**Finding a wanted surface energy among films that contain manganese**

Find one of 11 films that contain manganese whose surface energy is 2.45 J/m², within 0.05 J/m². You compute the candidates one after another using PBEsol in VASP 6.6.1.

The table below lists the mean nearest-neighbour distance of each candidate, taken from earlier calculations.

```
candidate       crystal structure    film  mean nearest-neighbour distance (Å)
MnZn(110)               CsCl type   6.2 Å                               2.5466
Mn2Fe3(100)                  C2/m  17.2 Å                               2.3797
MnNi(110)               CsCl type   8.1 Å                               2.4315
MnPdGe(10-10)               P-62m  16.3 Å                               2.5334
MnRh(110)               CsCl type   4.2 Å                               2.5446
MnInNi2(110)              Heusler   6.3 Å                               2.4975
MnCdTe2(11-20)               P3m1   9.0 Å                               2.6894
CaMn2P2(11-20)              P-3m1   3.7 Å                               2.3438
MnSi(001)                   P2_13   6.7 Å                               2.3252
MnCoB4(110)                  Pmm2   7.1 Å                               1.8092
MnAu2(001)                 I4/mmm   8.6 Å                               2.7388
```

We pick candidates with a simple rule that holds for films that contain manganese: a larger mean nearest-neighbour distance usually comes with a lower surface energy. For MnCoB4(110), the first candidate, you obtain 2.66 J/m². To bring the value down, you take MnSi(001), with a larger mean nearest-neighbour distance (2.3252 Å), and obtain 2.47 J/m². That matches the target of 2.45 J/m², and the search ends after two runs.